### The mean nearest-neighbour distance of ScAl3 (Cu3Au type) as a function of the pressure

The question here is which pressure brings the mean nearest-neighbour distance of ScAl3 (Cu3Au type) to 2.859 Å within 0.010 Å, and we address it with PBEsol in SIESTA. Runs were possible at 0, 5, 10, 15 and 20 GPa and at no other settings, which limits the question to these points.

We begin at 0 GPa, which yields 2.882 Å.

The value so far was too high. Because pressure usually brings the atoms closer together, the next run used 10 GPa, which gave 2.793 Å.

Since the target falls between the values at 0 GPa and 10 GPa, we try 5 GPa, which lies in between, and obtain 2.833 Å.

Neither 0 GPa nor 5 GPa meets the target within the tolerance, even though these neighbouring settings give results on either side of 2.859 Å. The smaller deviation belongs to 0 GPa, which gives 2.882 Å, while a straight line between the two results reaches the target near 2.3 GPa.

The table below lists every run described above, in the order in which it was made.

```
pressure (GPa)  mean nearest-neighbour distance (Å)
0                                             2.882
10                                            2.793
5                                             2.833
```